Which biaxial strain in the (0001) plane gives SiC (P6_3mc) the mean nearest-neighbour distance we want?

Using Tersoff in LAMMPS, I look for the biaxial strain in the (0001) plane at which the mean nearest-neighbour distance of SiC (P6_3mc) equals 1.8545 Å, within 0.0020 Å. Runs are available at -3.6, -2.4, -1.2 and 0 % and at no other setting.

I start at 0 % and get 1.8876 Å.

The current result is too high. I use the fact that stretching a crystal usually moves its atoms apart to choose the side, and run -1.2 %. The result is 1.8714 Å.

Drawing a straight line through the last two results, I expect the target near -2.5 %. I run the closest available setting, -2.4 %, and get 1.8557 Å.

The result lies within the tolerance, so I am done after three runs.